# Finding the strain along [100] under uniaxial stress at which PdPt3Si4 (P-1) reaches a target volume per atom

In this protocol the strain along [100] under uniaxial stress is varied until the volume per atom of PdPt3Si4 (P-1), calculated with r2SCAN in the unnamed plane-wave code, matches 14.765 Å³ within 0.010 Å³. Within the present set of calculations, the setting can take only the values -4.5, -3, -1.5 and 0 %, and values in between are not accessible.

The first run, at −1.5 %, gives 14.912 Å³. As the current result is too high and stretching a crystal usually gives it more volume, the search continues on the side this indicates, with −3 %. That run gives 14.837 Å³. A straight line through the last two runs reaches the target at about −4.4 %. The nearest available setting is −4.5 %, and there the calculation gives 14.769 Å³. That is close enough to the target, so the search stops at this point, having taken three runs.